The question was which of 9 crystals of the WC type had a Fermi velocity of 3.232 ×10⁵ m/s, within 0.100 ×10⁵ m/s. The Fermi velocity was calculated with LDA (VWN) in FLEUR, one candidate at a time. The calculations started from structures that had already been relaxed with PBE. Before the search, the mean atomic mass of every candidate was available. These values are listed in the table that follows.

| candidate | mean atomic mass (u) |
|---|---|
| NiCu | 61.1 |
| TiAl | 37.4 |
| AlW | 105.4 |
| NbAl | 59.9 |
| AlAg | 67.4 |
| TaP | 106.0 |
| VN | 32.5 |
| MoC | 54.0 |
| TaAl | 104.0 |

Earlier results for crystals of the WC type had shown that those with a higher mean atomic mass mostly had a higher Fermi velocity, and this guided the choice.

The first crystal calculated was AlW. Its Fermi velocity came out at 6.276 ×10⁵ m/s. The value lay above the target. The next candidate therefore had a lower mean atomic mass: NiCu, with 61.1 u, which gave 3.283 ×10⁵ m/s. With this, the crystal in question had been found, and the search concluded.